### Target volume per atom of GaN (wurtzite) and the corresponding strain along [1-100] under uniaxial stress

The aim is to establish, by PBE calculations in VASP, the strain along [1-100] under uniaxial stress at which the volume per atom of GaN (wurtzite) equals 11.82 Å³ to within 0.02 Å³. Runs are limited to -3, -1.5, 0, +1.5 and +3 %, and no intermediate settings are available.

We began at 0 %, which gives 11.76 Å³. The value so far is too low. Since stretching a crystal usually gives it more volume, the next setting is +1.5 %, on the side this indicates. It gives 11.86 Å³. Neither 0 % nor +1.5 % gives a result within tolerance, although the target of 11.82 Å³ lies between them and no setting sits between the two. The closer of the pair is +1.5 %, with 11.86 Å³. Interpolating linearly gives an estimate of about +0.9 %.